### Search for a target density among crystals of space group P2_1

Target: a density of 5.391 g/cm³ (tolerance 0.100 g/cm³) among 9 crystals of space group P2_1. I run PBE in VASP on one candidate after another.

The mean atomic mass is already known for every candidate:

```
candidate	mean atomic mass (u)
CdSe	96
Mg2ZnS3	35
AlGa2P3	43
BeH2	4
BeCd2S3	55
ZrTaO4	56
Zn3Se2S	64
Zn2BeTe3	87
NaLaMnMoO6	41
```

Among crystals of space group P2_1, a higher mean atomic mass has mostly gone with a higher density in earlier results, so I let the mean atomic mass guide my choice.

First candidate: AlGa2P3. Its density comes out as 3.439 g/cm³. Too low. I switch to a higher mean atomic mass, choosing Zn3Se2S at 64 u: 4.771 g/cm³. That is below the target. I move to a higher mean atomic mass and take Zn2BeTe3 (87 u), which gives 5.345 g/cm³. It matches 5.391 g/cm³ within the tolerance, so this is the crystal I wanted.